# Target elastic constant C11 in crystals of space group P3m1

The question is which of 13 crystals of space group P3m1 reaches an elastic constant C11 of 114 GPa, with a tolerance of 10 GPa. Candidates are calculated individually with r2SCAN in VASP 6.6.1. The volume per atom of each candidate is known from earlier calculations and is listed below.

```json
[
  {"candidate": "AlIn2P3", "volume per atom (Å³)": 23.9},
  {"candidate": "Ga2InSbP2", "volume per atom (Å³)": 24.8},
  {"candidate": "Cd4TeSe3", "volume per atom (Å³)": 30.4},
  {"candidate": "In3P2N", "volume per atom (Å³)": 22.2},
  {"candidate": "Al2InP3", "volume per atom (Å³)": 22.1},
  {"candidate": "AlIn3As3N", "volume per atom (Å³)": 23.6},
  {"candidate": "GaB2PN2", "volume per atom (Å³)": 9.8},
  {"candidate": "YScAlN3", "volume per atom (Å³)": 11.4},
  {"candidate": "Al3SbP2", "volume per atom (Å³)": 23.3},
  {"candidate": "AlInBiP", "volume per atom (Å³)": 28.7},
  {"candidate": "Cd2HgTeS2", "volume per atom (Å³)": 28.7},
  {"candidate": "InBPN", "volume per atom (Å³)": 13.9},
  {"candidate": "Si5Ge", "volume per atom (Å³)": 20.5}
]
```

The candidates are crystals of space group P3m1. For such crystals of space group P3m1, earlier results link a larger volume per atom with a lower elastic constant C11 in most cases. The choice relies on this link. GaB2PN2 is calculated first and gives 333 GPa. Since the value is above the target, a crystal with a larger volume per atom is chosen next. This is Ga2InSbP2 (24.8 Å³), which gives 119 GPa. This is within the tolerance. The search ends after two runs with this crystal.